Using vdW-DF-cx in SIESTA, I calculate the ionisation energy of one candidate at a time until one of 8 sheets that contain tellurium reaches 5.236 eV, within 0.030 eV.

Earlier calculations give the band gap of each candidate, listed in the table below.

| candidate | form | band gap (eV) |
|---|---|---|
| InTe | single layer | 1.7 |
| MoTe2 | 3 layers | 0.8 |
| GeBi2Te4 | 2 layers | 0.7 |
| GeSnSb4Te8 | single layer | 0.6 |
| GaTe | single layer | 1.6 |
| MnBi2Te4 | single layer | 0.8 |
| MoTeSe | 2 layers | 0.7 |
| Bi2TeSe2 | parallel, Se over Te | 0.7 |

Among sheets that contain tellurium, a larger band gap mostly goes with a higher ionisation energy, as earlier results show. This tells me which candidate to try.

First I calculate MnBi2Te4, which gives 4.839 eV. Since the value is too low, I choose a crystal with a larger band gap, namely GaTe at 1.6 eV. Its result is 5.248 eV. This candidate is the one I wanted, found after two runs.